## Minimum optical phonon frequency of Zr2Ni (I4/mcm) as a function of pressure

At which pressure does the minimum optical phonon frequency of Zr2Ni (I4/mcm) reach 105.5 cm⁻¹, within 0.6 cm⁻¹? Calculations with PET-OMAD-S in UPET 0.3.1 answer this. The available settings are limited to 0, 2, 4 and 6 GPa.

The first run, at 6 GPa, gives 109.8 cm⁻¹.

The starting setting lay at the limit of the range, and its value exceeded the target. All remaining candidates lay on one side of it. 4 GPa was tried next and gave 105.6 cm⁻¹. This lies within the tolerance of the target, so the search ends.